Which of 12 crystals that contain aluminium has a net spin moment per atom of 0.32 μB, to within 0.02 μB? The net spin moment per atom is obtained candidate by candidate from TPSS calculations in VASP. All structures had been relaxed with PBE prior to the calculations reported here.

Each candidate's density of states near the Fermi level has been determined in earlier calculations. The values are as follows.

| candidate | DOS within 0.2 eV of the Fermi level (states/eV per atom) |
|---|---|
| Al3Co2Ni (P-3m1) | 0.34 |
| Mn3Al (Fm-3m) | 0.83 |
| TiAlP2 (P-4m2) | 0.71 |
| TiAlSb2 (P-4m2) | 0.81 |
| RbAlCuN2 (P-4m2) | 0.33 |
| Y2AlFeO6 (Fm-3m) | 0.39 |
| Al5Co4Ni (P4/m) | 0.46 |
| Sc2AlFeO6 (Fm-3m) | 0.34 |
| AlCo6Mo (P4/mmm) | 1.15 |
| TiAlAs2 (P-4m2) | 0.73 |
| La2AlFeO6 (P4/mmm) | 0.26 |
| La2AlFeO6 (Fm-3m) | 0.72 |

For crystals that contain aluminium, previous results show a larger net spin moment per atom in most cases where the density of states near the Fermi level is higher. This relation directs the search.

The first candidate is Al5Co4Ni, with a net spin moment per atom of 0.15 μB. This is too low, so a crystal with a higher density of states near the Fermi level is taken next: TiAlP2, whose density of states near the Fermi level is 0.71 states/eV per atom. It gives 0.23 μB. As the result falls short of the target, the next candidate has a higher density of states near the Fermi level. This is Mn3Al, at 0.83 states/eV per atom, which gives 0.99 μB. A linear estimate from the last two results puts the target near a density of states near the Fermi level of 0.72 states/eV per atom. The nearest remaining candidate is La2AlFeO6 (Fm-3m), at 0.72 states/eV per atom, which yields 0.33 μB. With its result inside the tolerance, this crystal is the one sought, and no further candidates are examined.